# Finding the thickness of a film with (11-20) faces that sets the mean nearest-neighbour distance of ZnCdSe2 (P3m1)

We seek the thickness of a film with (11-20) faces that brings the mean nearest-neighbour distance of ZnCdSe2 (P3m1) to 2.4868 Å. The tolerance is 0.0010 Å. Calculations use PBE in GPAW. Calculations are available only at 4.2, 6.3, 8.4 and 10.5 Å.

Run one uses 4.2 Å and gives 2.4523 Å.

The search began at an end of the available settings. That result falls short of the target. The next candidate is 8.4 Å, on the only side left. It yields 2.4862 Å. This value is close enough to 2.4868 Å. The search is complete after two runs.